### Lattice parameter b of Al3SbAs2 (Imm2) as a function of share of Al replaced by Ga

Question: at which share of Al replaced by Ga does the lattice parameter b of Al3SbAs2 (Imm2) reach 12.5111 Å, within 0.0010 Å? Calculations with PET-OMat-S in UPET answer it. The set of possible settings is fixed. It consists of 0, 16.7, 50, 83.3 and 100 %.

A first calculation at 50 % yields 12.5204 Å. A second run is needed to find the direction, since the value is too high. At 100 % it gives 12.5343 Å. From the last two runs, a straight line puts the target at about 17 %. At 16.7 % the value is 12.5143 Å. By a linear estimate the target lies near 3 %. The nearest setting available is 0 %. Result: 12.5083 Å. Neighbouring settings 0 % and 16.7 % bracket the target 12.5111 Å. Both results miss the tolerance. So no available setting works. The nearest result belongs to 0 %: 12.5083 Å. Interpolating linearly gives about 8 %.